Question: which of these 12 crystals of three elements reaches a maximum zone-centre phonon frequency without LO shift of 186.52 cm⁻¹, within 20.00 cm⁻¹? I answer it by calculating candidates one by one with MACE-MPA-0 in MACE.

Earlier calculations give the mean nearest-neighbour distance of each candidate, as listed below.

```
candidate	structure	mean nearest-neighbour distance (Å)
Co2NiRu	P4/mmm	2.552
Cd2SeS	P4/mmm	2.811
VWC2	Pmm2	2.145
MnRuP2	Pmc2_1	2.302
CuAg2Sn	Heusler	2.856
Cs5Sr2As3	I4/mmm	3.558
Al6Cu5Rh	Pmmm	2.577
TiIr2W	P4/mmm	2.738
RbLaBi	I4/mmm	3.557
MgBe3O4	Pm	1.683
WMoSi4	P4/nmm	2.610
NbAlN2	R-3m	2.086
```

In earlier results for crystals of three elements, the maximum zone-centre phonon frequency without LO shift is mostly lower when the mean nearest-neighbour distance is larger. This tells me which candidate to try.

1. First I calculate Co2NiRu: 210.90 cm⁻¹.
2. The value is too high, so the next candidate is WMoSi4, with a larger mean nearest-neighbour distance of 2.610 Å. It yields 402.06 cm⁻¹.
3. With WMoSi4 I went further from the target, contrary to the rule of thumb. The mean nearest-neighbour distance alone does not decide the matter, and I go on. To bring the value down I need a larger mean nearest-neighbour distance, so I calculate CuAg2Sn (2.856 Å) and find 138.55 cm⁻¹.
4. A straight line through the last two results puts the target at a mean nearest-neighbour distance of about 2.811 Å. Of the crystals left, Cd2SeS comes nearest (2.811 Å), and it gives 187.73 cm⁻¹.

That matches the target of 186.52 cm⁻¹ within the tolerance, so I stop here.